## Screening crystals that contain germanium for a target band gap

To find which of 10 crystals that contain germanium has a band gap of 4.018 eV within 0.200 eV, candidates are calculated one at a time with LAK in VASP 6.6.1. All structures used here had previously been relaxed with PBE.

For each candidate, the mean atomic mass is already known:

| candidate | structure | mean atomic mass (u) |
|---|---|---|
| Si6GeSn | R3m | 45.0 |
| ZrGeO4 | Cmmm | 38.0 |
| Co3PdSi3Ge | Pm | 55.0 |
| BaNi2SiGe | I4mm | 71.1 |
| Mg2ZrGeO6 | R3 | 30.8 |
| GeTe2 | rutile | 109.3 |
| SiGeN2O | Cm | 28.9 |
| SiGeO4 | Pnc2 | 27.5 |
| SiGePbO6 | P2 | 44.9 |
| GeS2 | rutile | 45.6 |

The choice is guided by a trend seen in earlier results for crystals that contain germanium: those with a higher mean atomic mass mostly show a smaller band gap. The calculation for Si6GeSn, the first candidate, gives 0.749 eV. To bring the value up, a crystal with a lower mean atomic mass is chosen: SiGeO4, at 27.5 u. It gives 4.018 eV. This meets the target: SiGeO4 gives 4.018 eV. In all, two runs were needed.